The aim is to find the pressure at which TiAl (P4/mmm) has a density of 3.92 g/cm³ (tolerance 0.01 g/cm³). Calculations were run with CHGNet 0.3.0 in the chgnet package. The available settings are limited to 0, 1.5, 3 and 6 GPa.

The first run, at 0 GPa, gives 3.81 g/cm³.
It is known that pressure raises the density. As the value at this point was too low, 3 GPa was chosen next and returned 3.92 g/cm³.
This meets the target within the tolerance, and the search finished after two runs.